WMoSe2S2 (Pm) with the biaxial strain in the (001) plane varied to match a required strain normal to the plane

For WMoSe2S2 (Pm), the question was which biaxial strain in the (001) plane would bring the strain normal to the plane to -1.92 %, within 0.20 %. Runs with rev-vdW-DF2 in VASP were made to settle it. The available settings were -3, -1.5, +1.5 and +3 %, and no calculations were made between or beyond them.

At +1.5 %, the first calculation gave -0.91 %.

Given a value that was too high, and given that a crystal that is stretched in a plane usually gets thinner across it, the search moved to +3 %. The calculation returned -1.84 %. This was within the tolerance of the target, and the search ended after two runs.